The biaxial strain in the (001) plane is sought at which the mean nearest-neighbour distance of HfTi5N6 (P2/m) comes to 2.0324 Å, to within 0.0010 Å. Runs use GFN1-xTB with tblite. The entries for this crystal cover -3.6, -2.4, -1.2 and 0 % and no other settings.

Starting at 0 %, the run gives 2.0559 Å. The value so far is too high. Since stretching a crystal usually moves its atoms apart, the next run uses -2.4 %, which gives 2.0397 Å. Drawing a straight line through the last two runs puts the target near -3.5 %. The closest available setting is -3.6 %, which gives 2.0322 Å. The run at -3.6 % gives 2.0322 Å, which meets the target of 2.0324 Å.